### Dependence of the maximum zone-centre phonon frequency without LO shift of CdTe (wurtzite) on the biaxial strain in the (11-20) plane

For CdTe (wurtzite), the biaxial strain in the (11-20) plane is varied until the calculated maximum zone-centre phonon frequency without LO shift equals 135.6 cm⁻¹ within 0.4 cm⁻¹. All runs use PBEsol in the unnamed plane-wave code. Calculations are available only at the settings 0, +1, +2 and +3 %.

A first calculation at +2 % gives a value of 138.3 cm⁻¹. Since the result is too high and its dependence on the setting is not yet known, a second calculation is made at +3 %, giving 135.6 cm⁻¹. Since this value is within the tolerance of the target value, no further runs are needed.